Setting the mean nearest-neighbour distance of Ta2O5 (C2/c) by share of Ta replaced by V

This search determines the share of Ta replaced by V that brings the mean nearest-neighbour distance of Ta2O5 (C2/c) to 1.885 Å (tolerance 0.010 Å). Each run is an HSE06 calculation in the unnamed code. Runs are available only at 0, 25, 50, 75 and 100 %.

The search starts at 100 %, where the value is 1.666 Å.

With the first run at an end of the range and its result too low, the remaining candidates lie on one side. 75 % is run next and gives 1.716 Å.

The step helped but did not suffice. At 50 %, further along, the result is 1.776 Å.

A straight line through the last two runs reaches the target at about 5 %. The nearest available setting, 0 %, gives 1.887 Å.

The search is complete after four runs, since this value is within the tolerance.